The question is which of 10 crystals that contain vanadium has a bulk modulus of 364 GPa, within 8 GPa. I calculated the bulk modulus for one candidate at a time, with SevenNet-0 in SevenNet. Earlier calculations give the volume per atom of each candidate. Here they are:

| candidate | structure | volume per atom (Å³) |
|---|---|---|
| ThVB4 | Cmmm | 10.9 |
| TaVN2 | P-6m2 | 10.3 |
| HfNb2VN4 | P2/m | 10.7 |
| VSn3TeS7 | R3m | 24.2 |
| Sm2NbVO8 | I-4 | 13.2 |
| VMo3Si4Ge4 | Imm2 | 14.3 |
| VNiPt | Imm2 | 13.1 |
| Li2NbVO6 | R-3 | 10.3 |
| TaVSi2Ge2 | C2 | 14.9 |
| Mg2V2O7 | C2/m | 12.6 |

The choice was guided by earlier results for crystals that contain vanadium. In those, a larger volume per atom mostly came with a lower bulk modulus.

I started with HfNb2VN4, which gives 290 GPa. That is too low. So the next candidate has a smaller volume per atom: TaVN2, at 10.3 Å³. It gives 365 GPa. So this is the crystal that meets 364 GPa.